Finding the strain along [0001] under uniaxial stress at which Si5Ge (P-3m1) reaches a target mean nearest-neighbour distance

At which strain along [0001] under uniaxial stress does the mean nearest-neighbour distance of Si5Ge (P-3m1) come to 2.339 Å, within 0.002 Å? This is determined with r2SCAN in VASP. Computations were restricted to -2, -1, 0, +1 and +2 %.

Starting at 0 %, the result is 2.364 Å. -1 % is chosen next because the value is too high and stretching a crystal usually moves its atoms apart. It gives 2.352 Å. From a straight line through the last two results, the target lies at about -2.1 %. We run at -2 %, the nearest setting available, and obtain 2.340 Å. The target of 2.339 Å is thus met within tolerance, after three runs.